Searching crystals that contain aluminium for a target mean nearest-neighbour distance

This section searches 11 crystals that contain aluminium for a mean nearest-neighbour distance of 2.834 Å, with a tolerance of 0.020 Å. Each candidate is calculated in turn with PBEsol using VASP 6.6.1. The table below lists each candidate together with its mean atomic mass, which is known beforehand.

```
candidate    structure  mean atomic mass (u)
Al5Ga3As4P4         Cm                  48.0
Al5AsP3N          Imm2                  31.7
SrAl2Bi2      P6_3/mmc                 111.9
AlGa3In2Sb6       P3m1                  99.7
AlCu2Pt          I-4m2                  87.3
AlCdSbS4           I-4                  55.6
Y2ScAlO6            R3                  34.6
AlAg             P-3m1                  67.4
Al2CuAg          P-6m2                  56.3
Al4Sb2AsP         Pmm2                  57.2
Al2Co2NiCu       P-4m2                  49.0
```

Among crystals that contain aluminium, a higher mean atomic mass mostly goes with a larger mean nearest-neighbour distance, according to earlier results. The search makes use of this.

The search starts with AlCdSbS4, whose mean nearest-neighbour distance comes out as 2.362 Å. The result lies below the target. The search therefore moves to AlGa3In2Sb6, whose mean atomic mass is higher at 99.7 u, and obtains 2.687 Å. To raise the value, the next candidate is SrAl2Bi2, with a higher mean atomic mass of 111.9 u. Its result is 2.825 Å. The crystal therefore meets the requirement, and no further candidate is examined.